At what share of Cl replaced by Br does the density of Cs2SnCl6 (Fm-3m) reach 3.942 g/cm³, to within 0.060 g/cm³? This question is addressed here by calculations with r2SCAN in VASP. The set of settings at which calculations were possible is limited to 0, 33.3, 66.7, 83.3 and 100 %.

The search begins at 0 %, where the value obtained is 3.469 g/cm³. A value that is too low at an extreme setting leaves only one direction open. Accordingly, 66.7 % was examined next, and it gave 4.061 g/cm³. The target falls between the values found at 0 % and 66.7 %. An intermediate setting, 33.3 %, is chosen next and gives 3.781 g/cm³. The search ends without a suitable setting. Although 3.942 g/cm³ lies between the results for 33.3 % and 66.7 %, which are adjacent among the available settings, both fall outside the tolerance. Of these, 66.7 % comes closest, giving 4.061 g/cm³, and a straight line between the two results would reach the target near 53 %.

The runs described above are collected in the following table, in the order in which they were carried out.

| share replaced (%) | density (g/cm³) |
|---|---|
| 0 | 3.469 |
| 66.7 | 4.061 |
| 33.3 | 3.781 |